### Finding the biaxial strain in the (0001) plane at which Ca2N (R-3m) reaches a chosen Fermi velocity

This section shows how the biaxial strain in the (0001) plane needed for a Fermi velocity of 4.66 ×10⁵ m/s in Ca2N (R-3m) can be found by calculation. We accept a deviation of 0.01 ×10⁵ m/s and use PBEsol in Elk. The available settings are limited to -1.5, -0.75, 0, +0.75 and +1.5 %, and the answer must be sought among these.

At −1.5 %, the calculated value is 4.73 ×10⁵ m/s. Since the first run sat at the edge of the available settings and its value was too high, the remaining settings all lie on one side. Of these, 0 % is tried next and gives 4.60 ×10⁵ m/s.

The last two runs define a straight line, which crosses the target at approximately −0.69 %. At the nearest available setting, −0.75 %, we obtain 4.66 ×10⁵ m/s. The result meets the target of 4.66 ×10⁵ m/s within the tolerance, and no further runs are needed.